Which of the crystals that contain indium has the wanted refractive index?

Here the question is which of 8 crystals that contain indium has a refractive index of 3.236, within 0.050. To answer it, I calculate the refractive index with r2SCAN+D4 in the unnamed code, one crystal at a time. Earlier calculations give the minimum direct gap of each candidate, listed in the table below.

```
candidate	structure	minimum direct gap (eV)
Be2InCuS4	I-42m	2.1
LiMg2InS4	I-42m	3.3
KMg2InS4	I-42m	3.0
In2Te5	I4/m	1.3
InSe	Pnnm	1.6
LiInSe2	I-42d	2.1
Mg2InAgS4	I-42m	2.3
MgGaInO4	Imma	3.0
```

I choose the next candidate using a trend from earlier results: in crystals that contain indium, a larger minimum direct gap mostly comes with a lower refractive index. I start with LiMg2InS4, whose refractive index comes out as 2.041. The result lies below the target. Next I take InSe, with a smaller minimum direct gap of 1.6 eV, and obtain 3.204. So this is the crystal the search was after, and I stop here.